### Searching among crystals that contain gallium for a chosen Debye temperature

This study searches among 14 crystals that contain gallium for one with a Debye temperature of 211 K, to within 20 K, calculating candidates one by one with r2SCAN in VASP.

The volume per atom of each candidate is already known from earlier calculations and is listed in the table below.

\begin{tabular}{lrr}
\hline
candidate & structure & volume per atom (Å³) \\
\hline
Ga2Pt & antifluorite & 17.4 \\
AlGa4As5 & I-4 & 22.8 \\
GaIn2AsP2 & Cm & 24.7 \\
Ga4As3P & Amm2 & 22.1 \\
GaWBiO6 & P312 & 12.8 \\
YSc2GaN4 & R-3m & 11.7 \\
GaIn5As6 & P31m & 27.5 \\
Ga4AsP3 & I-42m & 20.8 \\
Mg2AlGa3O8 & R-3m & 10.2 \\
Ga4Sb3P & P-43m & 26.5 \\
Ga4SbAs2P & P-42m & 23.5 \\
AlGa2N3 & I-4m2 & 11.1 \\
SrGa2P2 & P6\_3/mmc & 22.4 \\
GaHgSbSe & R3m & 29.2 \\
\hline
\end{tabular}

Among crystals that contain gallium, a larger volume per atom has mostly gone together with a lower Debye temperature in earlier results, and the search uses this as a guide. Starting with SrGa2P2, we obtain 411 K. The result lies above the target, so the next choice is GaHgSbSe, with a larger volume per atom of 29.2 Å³. This gives 205 K. This is the crystal the search was looking for, so no further candidates need to be checked.